Which of 13 crystals of four elements has a Young's modulus of 176.4 GPa, within 5.0 GPa? The Young's modulus is calculated with MACE-MPA-0+D3(BJ) in MACE 0.3.16, one candidate at a time.

The table lists the formation energy for each candidate, taken from earlier calculations.

| candidate | structure | formation energy (eV/atom) |
|---|---|---|
| Mg2ZnCdO4 | R3m | -2.13 |
| Sr6GeSnO2 | Pmma | -1.61 |
| ZrHfSeO3 | Pmm2 | -2.93 |
| Ba2SiGeN4 | I-4 | -0.93 |
| Bi2Sb2Te5Se | R3m | -0.23 |
| Y2TaNbO8 | C2 | -3.40 |
| ZnBeHgTe3 | Cm | -0.23 |
| HfGeN2O | Cm | -1.40 |
| ScGaIn2As4 | P3m1 | -0.33 |
| CsScHf2O6 | Amm2 | -3.27 |
| CuSiAsS | R3m | -0.31 |
| ZnCdHgTe3 | Cm | -0.27 |
| InCuSeS | Cc | -0.48 |

Among crystals of four elements, a higher formation energy mostly goes with a lower Young's modulus, according to earlier results. The choice of candidate follows this. The first candidate is InCuSeS, and its Young's modulus comes out as 55.2 GPa. Too low, so the search moves to a lower formation energy. CsScHf2O6, at -3.27 eV/atom, gives 160.0 GPa. That is too low, so a crystal with a lower formation energy comes next: Y2TaNbO8, with -3.40 eV/atom. It gives 178.0 GPa. This crystal meets the target within the tolerance, which ends the search.